### Share of Te replaced by Se needed for a chosen density in ScGeSbTe4 (R3m)

At which share of Te replaced by Se does the density of ScGeSbTe4 (R3m) reach 5.55 g/cm³, within 0.03 g/cm³? We answer this with rev-vdW-DF2 calculations in VASP. Calculations exist for 0, 25, 62.5, 75 and 100 % and for no other settings.

A first calculation at 0 % returns 5.94 g/cm³. The first run used an end setting and gave a value that was too high. Only settings on one side remain. The next is 62.5 %, which gives 5.57 g/cm³. This is within the tolerance, so the search ends.